Our task is to find the pressure for which the entropy at 298 K of ZnS (wurtzite) comes to 28.4 J/(K·mol of atoms), allowing a deviation of 0.1 J/(K·mol of atoms). The calculations are done with PBEsol in VASP. The available settings are 0, 2.5, 5 and 7.5 GPa. Any answer therefore has to be one of these values.

Our first calculation is at 0 GPa. The result is 29.5 J/(K·mol of atoms).
With the starting setting at one extreme and its result too high, the remaining options all lay in one direction. Following that direction, 2.5 GPa was run next and gave 29.0 J/(K·mol of atoms).
Drawing a straight line through the last two results, we expect the target near 5.5 GPa. We take the closest setting we can, 5 GPa, and get 28.6 J/(K·mol of atoms).
We moved in the right direction but stopped short of the target. Going on to 7.5 GPa gives 28.4 J/(K·mol of atoms).
That is close enough to the target of 28.4 J/(K·mol of atoms), and no further runs were needed. In total the search took four runs.